Among 12 crystals that contain titanium, one with a Sommerfeld coefficient of 2.0 mJ/(K²·mol of atoms) is sought, within 0.1 mJ/(K²·mol of atoms). The Sommerfeld coefficient comes from PBEsol+DMFT runs in w2dynamics, one candidate after the other. Structures had been relaxed with r2SCAN before these calculations. The DMFT results are for the paramagnetic state at 600 K. Each candidate's maximum instantaneous d-shell moment is already known from earlier calculations, as listed below.

```
candidate  structure  max. instantaneous moment of a d shell (μB)
TiVS4         I4_1md                                         1.87
TiAl3N4        Pm-3m                                         1.45
Hf5TiSi4        P4/m                                         1.64
TiAl4Cu       I4/mmm                                         1.70
Ti2TaSi6        C222                                         1.63
HfTi2N          Cmmm                                         1.57
HfTi2NbN4     P4/mmm                                         1.60
Ti3GeC2     P6_3/mmc                                         1.55
Ti2Al       P6_3/mmc                                         1.68
TiTa2AlC2   P6_3/mmc                                         1.52
TiNiSiGe      Pmn2_1                                         1.64
ScTiN2          R-3m                                         1.38
```

Earlier results for crystals that contain titanium suggest that a larger maximum instantaneous d-shell moment usually comes with a larger Sommerfeld coefficient. The search uses this.

The first candidate is Ti2Al, with a Sommerfeld coefficient of 3.3 mJ/(K²·mol of atoms).

Since the value is too high, TiTa2AlC2 is tried next for its smaller maximum instantaneous d-shell moment of 1.52 μB. It gives 0.6 mJ/(K²·mol of atoms).

A straight line through the last two results puts the target at a maximum instantaneous d-shell moment of about 1.60 μB. HfTi2NbN4 comes nearest among those left, at 1.60 μB, and gives 1.1 mJ/(K²·mol of atoms).

The result falls short of the target, so a crystal with a larger maximum instantaneous d-shell moment follows. Hf5TiSi4, with 1.64 μB, gives 2.0 mJ/(K²·mol of atoms).

This is the crystal that was looked for, so the search ends.